Crystals that contain bismuth: screening for a target shear modulus

Our aim is a crystal with a shear modulus of 15.76 GPa, within 2.00 GPa, among 13 crystals that contain bismuth. We calculate candidates one after the other with MACE-MPA-0 in MACE 0.3.16. Earlier calculations give the formation energy for each candidate, as the table lists.

```
candidate             formation energy (eV/atom)
Bi4SbBrO4 (C2/m)                          -1.013
LiPb2BiO6 (R3)                            -1.244
RbLi6BiO6 (R-3m)                          -1.794
AlInBiP (R3m)                             -0.107
Cd2BiAsTe6 (P31m)                         -0.107
LaCeAu2Bi2Sb2 (Pmm2)                      -0.674
PdPt3Bi7Sb (R3)                           -0.278
CuAg2Bi (P3m1)                             0.241
NaTi2BiO6 (P4/mmm)                        -2.525
CsNb2BiO7 (P4/mmm)                        -2.317
GaBi2SbTe6 (Cm)                           -0.045
GaIn3BiAs3 (Amm2)                         -0.119
ZnSiBi2 (P4/mmm)                           0.367
```

For crystals that contain bismuth, earlier results show that the shear modulus mostly falls as the formation energy rises, with a higher formation energy giving a lower shear modulus. This steers the search.

The search begins with Cd2BiAsTe6. Its shear modulus is 6.40 GPa.

Too low. We therefore turn to LaCeAu2Bi2Sb2, whose formation energy is lower at -0.674 eV/atom, and obtain 27.21 GPa.

A linear estimate from the last two results suggests a formation energy of roughly -0.362 eV/atom. The closest remaining candidate is PdPt3Bi7Sb, with -0.278 eV/atom, whose calculation yielded 25.79 GPa.

To bring the value down, we take GaIn3BiAs3, a crystal with a higher formation energy of -0.119 eV/atom. The result is 14.53 GPa.

With this result the crystal matches 15.76 GPa, and the search stops after four runs.